## Selection of crystals that contain hafnium by minimum direct gap

The question was which of 11 crystals that contain hafnium had a minimum direct gap of 4.002 eV, within 0.100 eV. It was answered by MS2 calculations in VASP 6.6.1, one candidate after another. The formation energy of each candidate was known from earlier calculations and is listed below.

```
candidate,structure,formation energy (eV/atom)
HfSi2GeO8,I-4m2,-2.6362
SrHf2SnO6,P4/mmm,-3.0367
Sr2HfPbO6,C2/m,-2.7321
Mg4HfTiS8,P222_1,-1.5288
ZrHfO4,I4_1/a,-3.6607
Sr2HfSnO6,C2/m,-3.0325
Hf2SiPbO8,P2,-2.7039
Mg4HfTiSe8,P222_1,-1.2704
HfGeO4,I-4m2,-2.6560
Sr2HfTiO6,C2/m,-3.4558
SrCaHf2O6,P4/mmm,-3.4746
```

Earlier results for crystals that contain hafnium showed that those with a higher formation energy mostly had a smaller minimum direct gap. This guided the choice of candidates.

The search started from Sr2HfPbO6, which gave 2.484 eV.

The result was below the target, and the next candidate was chosen with a lower formation energy. This was ZrHfO4 (-3.6607 eV/atom), which gave 4.690 eV.

From the last two results, a straight line pointed to a formation energy of about -3.3711 eV/atom. The remaining crystal closest to this was Sr2HfTiO6, with -3.4558 eV/atom. Its result was 3.033 eV.

A linear estimate from the last two results placed the target near a formation energy of -3.5756 eV/atom. The closest remaining candidate was SrCaHf2O6, at -3.4746 eV/atom, which gave 4.343 eV.

The search ended without a match. Based on the results obtained and the rule that guided the search, the wanted crystal was expected to have a formation energy between -3.4746 eV/atom and -3.4558 eV/atom, but none of the untried candidates fell in that range. The closest result was that of SrCaHf2O6, at 4.343 eV.